A search of crystals of space group Pbcn that contain oxygen for a given maximum zone-centre phonon frequency without LO shift

Exercise: which of 8 crystals of space group Pbcn that contain oxygen has a maximum zone-centre phonon frequency without LO shift of 794 cm⁻¹, within 5 cm⁻¹? The maximum zone-centre phonon frequency without LO shift is calculated one candidate at a time with r2SCAN in the unnamed plane-wave code.

From earlier calculations, the candidates have the following mean nearest-neighbour distance:

| candidate | mean nearest-neighbour distance (Å) |
|---|---|
| TiO2 | 1.87 |
| HfO2 | 2.04 |
| ZnTe2O5 | 1.91 |
| NbAlO4 | 1.88 |
| TaAlO4 | 1.89 |
| In2O3 | 2.14 |
| GeO2 | 1.87 |
| SnO2 | 2.03 |

For crystals of space group Pbcn that contain oxygen, earlier results indicate that the maximum zone-centre phonon frequency without LO shift is mostly lower where the mean nearest-neighbour distance is larger. The choice of candidates follows this trend. The first candidate is SnO2. Its maximum zone-centre phonon frequency without LO shift comes out as 744 cm⁻¹. The result is below target, so a smaller mean nearest-neighbour distance is called for. ZnTe2O5 has 1.91 Å and comes out at 797 cm⁻¹. The result meets the target of 794 cm⁻¹, so this is the crystal that was looked for.